Which biaxial strain in the (001) plane gives K2Se (antifluorite) the wanted band gap

For K2Se (antifluorite), the biaxial strain in the (001) plane is sought that brings the band gap to 2.91 eV, within 0.01 eV, using HSE06@PBE calculations in GPAW 26.7.0. All calculations use structures previously relaxed with r2SCAN. Calculations are available only at 0, +1.2, +2.4 and +3.6 %.

A first calculation at 0 % returns 2.95 eV.

An extreme setting was tried first and returned a value above the target. The search continues on the one side left, with +1.2 %, which gives 2.91 eV.

That result meets the target of 2.91 eV within the tolerance. The search stops after two runs.